### Setting the band gap of Cu2HgSnTe4 (Fmm2) by share of Cu replaced by Ag

Which share of Cu replaced by Ag gives Cu2HgSnTe4 (Fmm2) a band gap of 0.34 eV? A deviation of up to 0.01 eV is accepted. The band gap is calculated with HSE06 in VASP. The structures were relaxed beforehand with PBEsol. Calculations can be done for 0, 25, 50, 75 and 100 % and for no other setting.

At 50 %, the result is 0.31 eV. The result lies below the target. Which way to move is not yet clear, so a second run follows at 100 %. It gives 0.27 eV. The direction was wrong. We turn to 25 %, on the other side, which gives 0.36 eV. The search ends without a match. The target, 0.34 eV, lies between the results for 25 % and 50 %, and both miss the tolerance. Closest: 25 %, giving 0.36 eV. Linear interpolation puts the target near 35 %.